Screening crystals that contain indium by band gap

We calculate the band gap of 11 crystals that contain indium one by one with HSE06 in VASP until one reaches 3.17 eV within 0.08 eV. Before these calculations, r2SCAN relaxes all crystal structures. We already know the mean atomic mass of all candidates, as the following table shows.

```
candidate     structure  mean atomic mass (u)
In6Sb5N            P31m                 109.3
GaInAs2            R-3m                  83.6
Ga3In2SbAs4         R3m                  86.0
ZnInSbTe            R3m                 107.4
Ga4In3AgS8         P4/m                  61.7
Y2Sc2AlInSb6       P2/m                  95.0
Sc2InN3            C2/m                  41.1
In3Tl5C6             Pm                 102.7
Ga2InSb3           P3m1                 103.3
GaInAsP            Pmm2                  72.6
Li2GaInS4         I-42m                  40.8
```

The search relies on earlier results for crystals that contain indium, in which a higher mean atomic mass mostly comes with a smaller band gap.

First we calculate GaInAsP and obtain 1.12 eV. The last value lies below the target, so the next candidate needs a lower mean atomic mass. We choose Li2GaInS4 (40.8 u), which gives 3.19 eV. With 3.19 eV, Li2GaInS4 reaches the target of 3.17 eV. The search takes two runs.